## A crystal with the wanted effective electron mass among crystals that contain yttrium

To find an effective electron mass of 0.772 mₑ within 0.020 mₑ among 9 crystals that contain yttrium, we calculated the candidates one at a time with PBEsol in GPAW. The structures used here come from an earlier relaxation with r2SCAN.

From earlier calculations, the candidates have the following values of band gap:

```
candidate         band gap (eV)
Y2Mg3As4 (P-43m)          1.248
Y2Mg3Bi4 (P-43m)          0.866
YGa2InN4 (I-4)            1.326
YAlGa2N4 (I-4)            2.018
Y2O3 (P-3m1)              4.108
YAlO3 (P3m1)              2.665
YAgO2 (R-3m)              2.418
YScGa2N4 (I-4)            2.477
YScInN3 (C2/m)            0.853
```

Since earlier results for crystals that contain yttrium show a larger band gap mostly going with a larger effective electron mass, the search follows that pattern when choosing candidates.

The search begins with YScGa2N4, at 0.614 mₑ.

Too low. We move to a larger band gap and try YAlO3 (2.665 eV), which gives 0.389 mₑ.

With YAlO3, the result moved away from the target instead of toward it. The band gap isn't all that counts, so we go on with the search. Since that is too low, we pick Y2O3, whose band gap is larger at 4.108 eV. Its result is 0.785 mₑ.

This crystal is the one we were after, and the search ends.